Which of the crystals that contain germanium comes closest to the wanted band gap

We want to find, among 9 crystals that contain germanium, one whose band gap is 1.90 eV to within 0.09 eV. Each candidate is calculated in turn with LDA in SIESTA 5.4.2. The geometries were taken from an earlier relaxation with PBE. Below, each candidate is shown with its mean atomic mass, known beforehand.

| candidate | structure | mean atomic mass (u) |
|---|---|---|
| Cs2GePbCl6 | P4/mmm | 75.84 |
| Ni2Ge | Pnma | 63.34 |
| HfZnCdGeO6 | R3 | 52.49 |
| MgGeO3 | I4/mcm | 28.99 |
| SiGeO4 | P2_12_12 | 27.45 |
| WSiGe | Cm | 94.85 |
| GeSb2Te2S2 | I-4m2 | 90.78 |
| AuGe2SbTe5 | P3m1 | 122.44 |
| MgCd2GeO4 | Amm2 | 48.22 |

Earlier results for crystals that contain germanium show that those with a higher mean atomic mass mostly have a smaller band gap, and this guides which candidate to try next.

For Ni2Ge, the first candidate, the calculation yields 0.00 eV. Below target. A candidate with a lower mean atomic mass is taken: SiGeO4, mean atomic mass = 27.45 u, giving 2.66 eV. From a straight line through the previous two points, the target should correspond to a mean atomic mass near 37.70 u. MgGeO3, with 28.99 u, is the closest candidate left and comes out at 1.96 eV. This crystal meets the tolerance, and the search closes after three runs.